Finding which of the crystals that contain antimony reach a wanted density

Among 15 crystals that contain antimony, a crystal with a density of 5.9 g/cm³ is sought, with a tolerance of 0.2 g/cm³. Each candidate is calculated in turn, using PET-MAD-S 1.6 in UPET.

The table below gives the known mean atomic mass for every candidate.

| candidate | mean atomic mass (u) |
|---|---|
| Al5Sb2P3 (R3m) | 47.14 |
| B3SbAs2 (Cc) | 50.67 |
| AlInSbP (R3m) | 73.63 |
| Al4SbAs3 (Pmm2) | 56.81 |
| Ga6BSb7 (R3m) | 91.53 |
| In3Sb2N (P3m1) | 100.33 |
| PbSb2O6 (P-31m) | 60.75 |
| AlBSbAs (P3m1) | 58.62 |
| PtSb2 (Pa-3) | 146.20 |
| LiSbTe2 (R-3m) | 95.97 |
| CoSb3 (Im-3) | 106.05 |
| ZnPbSbP (Pmm2) | 106.33 |
| AlIn3SbAs3 (Pmm2) | 89.75 |
| Al6Sb2AsP3 (C2) | 47.77 |
| SbSe2 (C2/c) | 93.23 |

Within crystals that contain antimony, earlier results show a trend. Those whose mean atomic mass is higher mostly have a density that is higher. This trend guides which candidate is taken next.

The first candidate is Al5Sb2P3. Its density comes out as 3.3 g/cm³. A result that is too low calls for a higher mean atomic mass. The candidate Ga6BSb7 has 91.53 u. It yields 5.6 g/cm³. A straight line through the last two results puts the target at a mean atomic mass of about 97.32 u. Of the crystals left, LiSbTe2 comes nearest (95.97 u) and gives 5.6 g/cm³. Since the result is too low, In3Sb2N is chosen next for its higher mean atomic mass of 100.33 u. It yields 6.0 g/cm³. This crystal is therefore the one that was sought.